# Hunting for a particular band gap among crystals that contain indium

Which of 15 crystals that contain indium has a band gap of 0.812 eV, to within 0.080 eV? To find out, the band gap is calculated for one candidate at a time with HISS in the unnamed plane-wave code. For each candidate, the mean nearest-neighbour distance has already been calculated. Those values are as follows.

\begin{tabular}{lr}
\hline
candidate & mean nearest-neighbour distance (Å) \\
\hline
LiInSe2 (I4\_1/amd) & 2.67 \\
GaIn6As7 (R3) & 2.56 \\
In2BiAs (P-4m2) & 2.72 \\
InCu5 (P-62m) & 2.62 \\
AlIn6Sb7 (R3) & 2.76 \\
LuIn3C3 (P6\_3/mmc) & 2.28 \\
InAg5 (P-62m) & 2.95 \\
ScIn3C3 (P6\_3/mmc) & 2.25 \\
AlGa4InN6 (Cmmm) & 2.06 \\
InAs (zinc blende) & 2.63 \\
GaIn6P7 (R3) & 2.47 \\
YIn3C3 (P6\_3/mmc) & 2.30 \\
InPd5 (P-62m) & 2.80 \\
In6BSb7 (R3) & 2.62 \\
Li2InSbSe4 (I-4m2) & 2.76 \\
\hline
\end{tabular}

The choice is guided by what earlier results show for crystals that contain indium: those with a larger mean nearest-neighbour distance mostly have a smaller band gap. Beginning with Li2InSbSe4, we obtain a band gap of 0.000 eV. That is too low, so the next candidate should have a smaller mean nearest-neighbour distance: GaIn6P7, with 2.47 Å. It gives 2.045 eV. A straight line through the last two results puts the target at a mean nearest-neighbour distance of about 2.64 Å. The nearest of the remaining candidates is InAs, at 2.63 Å, and it gives 0.805 eV. This crystal is the one the search set out to find.